Finding a target transverse speed of sound among crystals of space group I-4

This entry follows a search among 11 crystals of space group I-4 for a transverse speed of sound of 2.8 km/s, to within 0.1 km/s. Each candidate was calculated in turn with PBEsol in VASP.

For reference, here is the mean nearest-neighbour distance of every candidate, taken from previous calculations.

```
candidate   mean nearest-neighbour distance (Å)
YTaSiGeO8                                 1.790
Cd2SiGeAs4                                2.445
AlGaCu2Se4                                2.397
LiGa2CuTe4                                2.593
MgCdSi2P4                                 2.323
Mg2HfSiAs4                                2.453
AlGa4N5                                   1.918
Li2GaInTe4                                2.672
ZrSnS4                                    2.409
ScAl2GaN4                                 1.929
CaAl2S4                                   2.335
```

Among crystals of space group I-4, a larger mean nearest-neighbour distance has mostly gone with a lower transverse speed of sound in earlier results, and the search uses this. The search begins with AlGaCu2Se4, which gives 2.4 km/s. Too low, so we looked for a smaller mean nearest-neighbour distance. The choice is MgCdSi2P4, whose mean nearest-neighbour distance is 2.323 Å, and the result is 3.4 km/s. A straight line through the last two results puts the target at a mean nearest-neighbour distance of about 2.367 Å. Of the crystals left, CaAl2S4 comes nearest (2.335 Å), and it gives 2.8 km/s. So this is the crystal we were after, and no further candidates need checking.